The question here is which of 14 films with (110) faces has an electron affinity of 2.78 eV, within 0.10 eV. The electron affinity is calculated for one candidate at a time with PBE0@PBE in GPAW. The crystal structures had been relaxed beforehand with PBE. Earlier calculations give the band gap of each candidate, as listed below.

```json
[
  {"candidate": "NaH(110)", "crystal structure": "rock salt", "film": "8.5 Å", "band gap (eV)": 4.28},
  {"candidate": "Al5Sb2As3(110)", "crystal structure": "–", "film": "10 Å, Sb at the surface", "band gap (eV)": 1.47},
  {"candidate": "GaN(110)", "crystal structure": "zinc blende", "film": "9.7 Å", "band gap (eV)": 3.31},
  {"candidate": "InAlN2(110)", "crystal structure": "I-42d", "film": "10.1 Å", "band gap (eV)": 2.67},
  {"candidate": "CsKSnCl6(110)", "crystal structure": "F-43m", "film": "3.7 Å", "band gap (eV)": 5.12},
  {"candidate": "ZrSiO4(110)", "crystal structure": "I4_1/amd", "film": "4.7 Å", "band gap (eV)": 6.61},
  {"candidate": "HfSnS4(110)", "crystal structure": "I4_1/a", "film": "4.4 Å", "band gap (eV)": 2.92},
  {"candidate": "CdS(110)", "crystal structure": "zinc blende", "film": "14.6 Å", "band gap (eV)": 2.95},
  {"candidate": "SnS2(110)", "crystal structure": "I-42d", "film": "10.8 Å", "band gap (eV)": 3.28},
  {"candidate": "Cs2GeF6(110)", "crystal structure": "Fm-3m", "film": "9.7 Å", "band gap (eV)": 8.86},
  {"candidate": "AlB2P3(110)", "crystal structure": "Cmc2_1", "film": "10.3 Å", "band gap (eV)": 2.39},
  {"candidate": "GaAs(110)", "crystal structure": "zinc blende", "film": "16.3 Å", "band gap (eV)": 1.93},
  {"candidate": "AgGaS2(110)", "crystal structure": "I-42d", "film": "4.1 Å", "band gap (eV)": 4.28},
  {"candidate": "Na2HgO2(110)", "crystal structure": "I4/mmm", "film": "7.4 Å", "band gap (eV)": 4.25}
]
```

Among films with (110) faces, a larger band gap has mostly gone with a smaller electron affinity in earlier results, and the choice of candidates follows this.

With CdS(110) as the first candidate, the result is 4.06 eV.

To bring the value down, the next candidate is CsKSnCl6(110), whose band gap is larger at 5.12 eV. The result is 3.39 eV.

Drawing a straight line through the last two results places the target near a band gap of 7.10 eV. The closest remaining candidate is ZrSiO4(110), with 6.61 eV, which yields 2.82 eV.

Since the result is close enough to the target of 2.78 eV, this is the crystal sought, found after three runs.